**Search over biaxial strain in the (001) plane for the density of TiSiO4 (Cmmm)**

Task: find the biaxial strain in the (001) plane at which the density of TiSiO4 (Cmmm) reaches 4.285 g/cm³, within 0.009 g/cm³. Calculations with vdW-DF-cx in SIESTA. Runs are available only at -1.5, -0.75, 0, +0.75 and +1.5 %.

At 0 %: 4.198 g/cm³.

Value so far is too low. Since stretching a crystal usually lowers its density, the next setting is -1.5 %, which gives 4.286 g/cm³.

That meets the tolerance. No further runs needed.

For reference: 4.285 g/cm³ exactly at about -1.483 % (interpolated).